The aim was to find, among 13 crystals that contain vanadium, one whose maximum zone-centre phonon frequency without LO shift is 971 cm⁻¹ to within 20 cm⁻¹, calculating candidates one after another with LDA in SIESTA.

For each candidate the mean atomic mass was known beforehand, as the table shows.

| candidate | structure | mean atomic mass (u) |
|---|---|---|
| VSbC2 | R3m | 49 |
| TaVN2 | P-3m1 | 65 |
| VB2 | P6/mmm | 24 |
| V3W | Fm-3m | 84 |
| VSe2 | CdI2 type | 70 |
| VS2 | CdI2 type | 38 |
| VFeSb | half-Heusler | 76 |
| TiV2Si6 | C222 | 35 |
| NbVN2 | P-3m1 | 43 |
| VAl2 | P6/mmm | 35 |
| VSi | Cmmm | 40 |
| VPd | P4/mmm | 79 |
| NbVC | P3m1 | 52 |

Since crystals that contain vanadium with a higher mean atomic mass have mostly shown a lower maximum zone-centre phonon frequency without LO shift in earlier results, the candidates are chosen with this in mind.

A first calculation for VSe2 yields a maximum zone-centre phonon frequency without LO shift of 358 cm⁻¹. The result is under the target, so the next choice was VB2, with its lower mean atomic mass of 24 u. It gives 967 cm⁻¹. The result falls within the tolerance, so this is the crystal the search was looking for.